Finding the strain along [0001] under uniaxial stress at which ThBi (R-3m) reaches a set uniaxial stress

The task is to find the strain along [0001] under uniaxial stress at which ThBi (R-3m) has a uniaxial stress of −0.540 GPa, within 0.090 GPa. The runs use OFR2 in VASP 6.6.1. Only the following settings are available: -2, -1, +1 and +2 %.

At −2 %, the first run gives −0.736 GPa. So far the result is too low, and more stretching needs more tensile stress. This points to +1 % as the next setting. It gives 0.558 GPa. Since the target falls between the values at −2 % and +1 %, −1 % is tried, giving −0.511 GPa. The search therefore ends here, after three runs, with a result close enough to −0.540 GPa.